The aim is to find, among 11 crystals that contain oxygen, a crystal whose bulk modulus comes to 157 GPa within 4 GPa. The bulk modulus of one candidate at a time is calculated with SevenNet-l3i5 in SevenNet 0.13.0.

The table below shows the volume per atom of every candidate, as known from earlier calculations.

\begin{tabular}{lr}
\hline
candidate & volume per atom (Å³) \\
\hline
LaLu2YO6 (Pm) & 14.064 \\
LiBiO3 (R32) & 12.398 \\
CaCdS2O8 (Amm2) & 13.027 \\
HfIrRu2O8 (P2/m) & 11.304 \\
BaPt4O8 (R-3m) & 16.537 \\
Mg2ZrTiO6 (P4/mmm) & 12.704 \\
HgPbO3 (R32) & 15.282 \\
Mg2ZnCdO4 (P4/mmm) & 11.050 \\
Ba2SO5 (C2/m) & 18.525 \\
MgCu3O4 (Pm) & 11.483 \\
CaZn2O3 (C2) & 13.985 \\
\hline
\end{tabular}

Among crystals that contain oxygen, earlier results indicate that a larger volume per atom mostly goes with a lower bulk modulus, so the search was steered by the volume per atom of each candidate.

The first candidate is BaPt4O8, which gives 63 GPa.

Being below the target, this calls for a smaller volume per atom. The next candidate is therefore CaCdS2O8, whose volume per atom of 13.027 Å³ leads to 65 GPa.

To bring the value up, the search turns to Mg2ZnCdO4, which has a smaller volume per atom of 11.050 Å³. Its result is 158 GPa.

This crystal is therefore the one the search was looking for, found after three runs.